# Search over strain along [0001] under uniaxial stress for the wanted minimum direct gap of SiGe (P3m1)

We want the strain along [0001] under uniaxial stress at which the minimum direct gap of SiGe (P3m1) comes to 1.052 eV, give or take 0.010 eV, and we are finding it with HSE06@PBE in GPAW 26.7.0. All geometries come from an earlier relaxation with PBEsol. Runs are only possible at -0.75, 0, +0.75 and +1.5 %.

At +1.5 %, the starting point, the result is 1.122 eV.

A value that is too high from the very end of the range narrows things down to one side. Our next run therefore used +0.75 %, and it returned 1.056 eV.

That result falls inside the tolerance, which completes the search.